Matching a set ionisation energy across single layers that contain iodine

The search covers 11 single layers that contain iodine. Its aim is an ionisation energy of 6.242 eV, within 0.050 eV. Each step is one calculation with PBEsol in SIESTA. Each candidate has a band gap from earlier calculations. These values are collected in the table.

```
candidate  band gap (eV)
BiIO               1.453
LaTe2I2            0.941
GeSnI2F2           1.433
HfTe2I2            1.012
Mg4IBr7            4.617
Mg4I5Br3           3.720
ZrTe2I2            0.947
NbS2I2             1.353
SbAsI6             2.057
BiSbI6             2.312
BiI3               2.572
```

This search draws on earlier results for single layers that contain iodine. In those, the ionisation energy was mostly higher when the band gap was larger. The next candidate is chosen accordingly. Candidate one is NbS2I2. The calculated value is 5.403 eV. A result that is too low calls for a larger band gap. The candidate BiI3 has 2.572 eV. It yields 6.502 eV. If the last two results are joined by a straight line, the target corresponds to a band gap of roughly 2.284 eV. Among those not yet calculated, BiSbI6 (2.312 eV) is nearest, and the result is 6.255 eV. This crystal meets the target of 6.242 eV. The search ends here.